Choosing the biaxial strain in the (10-10) plane that gives Se (P3_221) a wanted minimum direct gap

The question is at which biaxial strain in the (10-10) plane the minimum direct gap of Se (P3_221) reaches 0.614 eV, within 0.020 eV. Calculations with PBE+D3 in CP2K answer it. The available settings are limited to -3.6, -2.4, -1.2 and 0 %.

The search starts at -3.6 %. The result is 0.962 eV. With the starting setting at the edge of what is available and its result above the target, the search can only proceed in one direction. It moves to -1.2 %, where the calculation returns 0.712 eV. A linear estimate from the last two runs puts the target near -0.3 %. The closest setting that can be used is 0 %. The run there gives 0.620 eV. This is within the tolerance of the target. The search stops here.

Here is the complete list of runs described above. They appear in the order in which they were carried out.

\begin{tabular}{lr}
\hline
strain (\%) & minimum direct gap (eV) \\
\hline
-3.6 & 0.962 \\
-1.2 & 0.712 \\
0 & 0.620 \\
\hline
\end{tabular}